# Mean nearest-neighbour distance among crystals of space group Pmmn

The candidates are 12 crystals of space group Pmmn. The goal is a mean nearest-neighbour distance of 2.567 Å, within 0.030 Å. We calculate the mean nearest-neighbour distance of one candidate after another, with PET-OMAD-S in UPET.

For every candidate, the mean atomic mass is already available:

```
candidate,mean atomic mass (u)
ScAlN2,24.99
Ag3Sn,110.58
HfNbO4,55.90
ZrTiC2,40.78
Ni3Sb,74.46
ScInN2,46.95
ScGaN2,35.67
ZrHfSi2,81.47
HfNbSi2,81.89
ScTaCdAs,103.31
V2O5,25.98
SnPbTeS,121.39
```

Earlier results for crystals of space group Pmmn help here. In these, the mean nearest-neighbour distance is mostly larger when the mean atomic mass is higher.

We begin with Ag3Sn and get 2.912 Å. Too high. Next is HfNbSi2, whose mean atomic mass is lower (81.89 u). The result is 2.621 Å. A linear estimate from the last two results gives a mean atomic mass of about 76.57 u. The closest remaining candidate is Ni3Sb (74.46 u). Its result is 2.555 Å. This crystal fits. The search stops here.